## Which biaxial strain in its plane gives GeSnSe4 (single layer) the electron affinity I want

Goal: an electron affinity of 5.553 eV for GeSnSe4 (single layer), within 0.006 eV, by adjusting the biaxial strain in its plane. Calculations: PBE, VASP 6.6.1. I have 0, +0.8, +1.6 and +2.4 % to choose from when setting up runs, and nothing in between.

Starting at +0.8 %, I get 5.593 eV. The value is above the target. To see which direction lowers it, I ran +1.6 % next and got 5.631 eV. The linear estimate from the last two points is about -0.04 %. I ran the closest available setting, 0 %, and got 5.553 eV. This lies within the tolerance, which ends the search after three runs.

Here are all the runs described above, in the order I made them.

| strain (%) | electron affinity (eV) |
|---|---|
| 0.8 | 5.593 |
| 1.6 | 5.631 |
| 0 | 5.553 |